This part asks at which biaxial strain in the (010) plane the band gap of WSnO5 (Pmn2_1) comes to 0.935 eV, with a tolerance of 0.010 eV. To answer this, calculations were run with PBE in CP2K. Before these calculations, the crystal structures were relaxed with r2SCAN, which is another method. Only a fixed set of settings is available for the runs, namely -4.5, -3, -1.5 and 0 %.

A first run is made at 0 %, and it gives 0.773 eV. Since the first result was too low and it came from the setting at the very end of the range, the search had to move in the only direction left. This led to -3 %, which gave 0.932 eV. This meets the target: at -3 %, the value is 0.932 eV, after two runs in total.